The target is a mean nearest-neighbour distance of 2.450 Å for Si (diamond), within 0.007 Å. The setting to vary is share of Si replaced by Ge. Each run uses PET-OMat-S in UPET. The settings at which a calculation may be performed are restricted to 0, 25, 50, 75 and 100 %.

The first result is 2.498 Å. It comes from the run at 100 %. The first run used a setting at one end of the range. Its result was too high. Only settings on one side remain. The next run uses 50 %. It gives 2.425 Å. The last two runs give a straight line. That line hits the target at roughly 67 %. So the next run is at 75 %. It yields 2.448 Å. This result is within the tolerance. In total the search used three runs.